We search 16 crystals that contain nitrogen for a minimum direct gap of 1.65 eV within 0.10 eV, running PBEsol in GPAW 26.7.0 for one candidate after another. The geometries used here were relaxed with PBE in a separate step.

The mean atomic mass of each candidate is already known:

```
candidate   structure  mean atomic mass (u)
YAl3Ga2N6          Cm                 32.78
AlN          wurtzite                 20.49
Ge3N4           I-43d                 39.13
YScAl2N4         Pmm2                 30.48
Ge2SnN4           R3m                 45.71
LiSi2N3        Cmc2_1                 17.52
MgSiN2            R3m                 20.10
NaNO2            Imm2                 17.25
Si3N4          P6_3/m                 20.04
ZnGeN2         P2_1/c                 41.51
SiGeN2O            Cc                 28.95
Si2Ge3PbN8         Pm                 42.38
YAl2Ga2N5          Cm                 35.24
GaInN2         Pmn2_1                 53.14
Sc2GaN3          Immm                 33.61
SiGe5N8           I-4                 35.95
```

Previous results for crystals that contain nitrogen show mean atomic mass and minimum direct gap moving in opposite directions in most cases, with a higher mean atomic mass usually paired with a smaller minimum direct gap. This guides the selection.

The first candidate is LiSi2N3, with a minimum direct gap of 5.45 eV. That is too high, so a crystal with a higher mean atomic mass comes next: Ge2SnN4, with a mean atomic mass of 45.71 u. It gives 0.71 eV. Joining the last two results by a straight line gives a mean atomic mass of about 40.12 u. Ge3N4, with 39.13 u, is nearest among those left and yields 1.61 eV. With this result, the sought crystal is found and the search is complete.